# Searching crystals of space group Pm-3m for a chosen effective hole mass

We search among 8 crystals of space group Pm-3m for one with an effective hole mass of 1.03 mₑ within 0.03 mₑ, computing one candidate after the other with PBEsol in VASP 6.6.1.

From earlier calculations we already know the band gap of every candidate. The table collects these values.

| candidate | band gap (eV) |
|---|---|
| Na3LiH4 | 3.4 |
| Rb3NaBr4 | 3.8 |
| Na4IBr3 | 3.9 |
| LiAg3Br4 | 0.6 |
| Cs4HF3 | 2.6 |
| Ca4Te3Se | 1.5 |
| BaPb3F8 | 4.5 |
| K3SeF | 2.3 |

To choose candidates, we use a trend from earlier results: among crystals of space group Pm-3m, a larger band gap mostly comes with a larger effective hole mass.

1. First we compute Cs4HF3 and find an effective hole mass of 0.52 mₑ.
2. The value lies below the target, so the next candidate has a larger band gap: Na3LiH4 at 3.4 eV, giving 0.96 mₑ.
3. A linear estimate from the last two results suggests a band gap of roughly 3.5 eV. The closest remaining candidate is Rb3NaBr4 (3.8 eV), which yields 1.24 mₑ.

To meet the target of 1.03 mₑ, the wanted crystal should have a band gap between 3.4 eV and 3.8 eV, as the rule and the results so far indicate. No candidate that remains untried lies there. The search ends with Na3LiH4 nearest, at 0.96 mₑ.